The density of Li6AsP (P-6m2) as a function of biaxial strain in the (10-10) plane

Using optB86b-vdW in VASP 6.6.1, we looked for the biaxial strain in the (10-10) plane at which the density of Li6AsP (P-6m2) comes to 1.96 g/cm³, allowing a deviation of 0.01 g/cm³. The available runs are restricted to 0, +1.5, +3 and +4.5 %, and intermediate settings were not computed.

Starting at 0 %, we obtain 2.01 g/cm³. So far the result is too high. Because stretching a crystal usually lowers its density, the search continued with +1.5 % and obtained 1.96 g/cm³. This lies within the tolerance around the target of 1.96 g/cm³, so the search ends after two runs.